Calculations with PBE in FLEUR MaX-R8.1 tell us at which strain along [001] under uniaxial stress the Fermi velocity of ZrTa2 (I4/mmm) equals 3.669 ×10⁵ m/s within 0.020 ×10⁵ m/s. We use crystal structures that PBEsol relaxed beforehand. The available runs use -3, -1.5, 0, +1.5 and +3 %, and nothing lies in between.

The search begins at 0 %, which gives 3.713 ×10⁵ m/s. The result lies above the target, and one run leaves the direction open. We therefore calculate at +1.5 % and find 3.779 ×10⁵ m/s. A linear estimate gives about -1.0 %. Since -1.5 % is the nearest available setting, we run it and get 3.635 ×10⁵ m/s. The target of 3.669 ×10⁵ m/s lies between the results for -1.5 % and 0 %, two neighbouring settings, but neither result falls within the tolerance. The closest is -1.5 %, with 3.635 ×10⁵ m/s. A straight line between the two results reaches the target at about -0.8 %.